Which biaxial strain in the (001) plane puts the mean nearest-neighbour distance of BaZr2PbO6 (P4/mmm) at 2.2370 Å, within 0.0008 Å? Calculations with PET-OMAD-S in UPET 0.3.1 settle it. Runs are only available at -1, -0.5, 0, +0.5 and +1 %.

The first run, at 0 %, gives 2.2477 Å.

Stretching a crystal usually moves its atoms apart. With the current value too high, that points to −1 %, and the run there gives 2.2373 Å.

That is within the tolerance, so the search stops here.